Ti2SnPb3O9 (Cm): setting the volume per atom by strain along [001] under uniaxial stress

Sought here is the strain along [001] under uniaxial stress that gives Ti2SnPb3O9 (Cm) a volume per atom of 14.593 Å³ within 0.010 Å³. The values come from MACE-MPA-0 in MACE. At settings other than -3, -2, -1 and 0 %, no runs can be done.

At 0 %, the first run gives 14.750 Å³. The value so far is too high. Since stretching a crystal usually gives it more volume, the next run moves to -2 %, which gives 14.600 Å³. This falls within the tolerance, so the search for 14.593 Å³ ends with two runs.